The aim here is to find the biaxial strain in the (11-20) plane at which Al2GaN3 (P3m1) has a volume per atom of 10.94 Å³, to within 0.02 Å³. The runs were done with PBEsol in VASP. Calculations are available only at the following settings: -1, 0, +1 and +2 %.

A first calculation at 0 % yields 10.78 Å³. The value so far is too low. Since stretching a crystal usually gives it more volume, the next setting to try is +2 %, which gives 11.11 Å³. A straight-line estimate through the last two runs lands at about +1.0 %. Since +1 % is the nearest available setting, that was run next, giving 10.94 Å³. The search is finished: the result lies within the tolerance, reached in three runs.